Target density: a search through crystals of space group C222

Task: find which of 14 crystals of space group C222 had a density of 5.199 g/cm³, within 0.200 g/cm³. The density was calculated with LDA in VASP, one candidate at a time. Listed below is the mean atomic mass of each candidate, known in advance.

| candidate | mean atomic mass (u) |
|---|---|
| ZrSi2O6 | 27.04 |
| HfSi2O6 | 36.74 |
| NiAuSn8 | 120.53 |
| Si4Ge6SnPb | 72.84 |
| Nb3VO8 | 38.14 |
| Nb8CN5 | 58.95 |
| WMo2Si6 | 60.47 |
| ZrHfSi2O8 | 37.82 |
| HfTi3O8 | 37.51 |
| Al5InAs6 | 58.27 |
| CdHg2Te3 | 149.40 |
| Mg3Cu2Ag3 | 65.45 |
| TiSi2O6 | 22.23 |
| AuPdSn8 | 125.31 |

Previous results for crystals of space group C222 had shown that the density was mostly higher where the mean atomic mass was higher. This was used to pick candidates.

The search began with WMo2Si6. Result: 7.647 g/cm³.

Since the value was too high, the next candidate needed a lower mean atomic mass. ZrSi2O6, at 27.04 u, was run and gave 2.656 g/cm³.

Linear estimate from the last two results: target at a mean atomic mass of about 44.07 u. Closest remaining candidate was Nb3VO8 (38.14 u). Result: 5.763 g/cm³.

A linear estimate gave a mean atomic mass of about 36.13 u for the target. Among the remaining crystals, HfSi2O6 (36.74 u) came nearest. It gave 3.661 g/cm³.

To bring the value up toward the target, a higher mean atomic mass was tried: ZrHfSi2O8, at 37.82 u, which gave 5.660 g/cm³.

Too high, so a crystal with a lower mean atomic mass was taken next: HfTi3O8 (mean atomic mass 37.51 u). It gave 5.328 g/cm³.

Its result lay within the tolerance, so this was the crystal looked for. The search ended after six runs.